### Finding the pressure that gives CoPd (R-3m) a chosen density

The pressure is varied until the density of CoPd (R-3m), calculated with PBEsol in VASP, lies within 0.01 g/cm³ of 11.07 g/cm³. The choice is limited to 0, 1.5, 3, 4.5 and 6 GPa, since runs are possible only there.

A first run at 0 GPa yields 10.78 g/cm³. 3 GPa comes next and gives 10.93 g/cm³. It was chosen because the value so far is too low and pressure raises the density. A linear estimate from the last two runs puts the target near 5.8 GPa. The closest available setting is 6 GPa, which gives 11.07 g/cm³. This meets the target of 11.07 g/cm³ within the tolerance after three runs.